## Worked exercise: searching crystals of space group R-3m that contain nitrogen for a given minimum optical phonon frequency

Problem: which of 8 crystals of space group R-3m that contain nitrogen has a minimum optical phonon frequency of 93 cm⁻¹, within 1 cm⁻¹? We calculate the minimum optical phonon frequency one candidate at a time, with PBEsol in CP2K. Earlier calculations provide one number per candidate, the mean nearest-neighbour distance. The table shows them.

```
candidate  mean nearest-neighbour distance (Å)
Y2ScGaN4                                  2.28
ZnGeN2                                    2.10
KN3                                       1.60
RbN3                                      1.65
SrCN2                                     1.58
YInN2                                     2.38
ScInN2                                    2.27
Y2ScInN4                                  2.35
```

Among crystals of space group R-3m that contain nitrogen, a larger mean nearest-neighbour distance mostly goes with a lower minimum optical phonon frequency. This is known from earlier results. It helps us choose the next candidate.

We start with SrCN2. The calculation gives 200 cm⁻¹. Too high. Next comes Y2ScInN4, with a larger mean nearest-neighbour distance of 2.35 Å. It yields 92 cm⁻¹. The tolerance is met. We have found the crystal after two runs.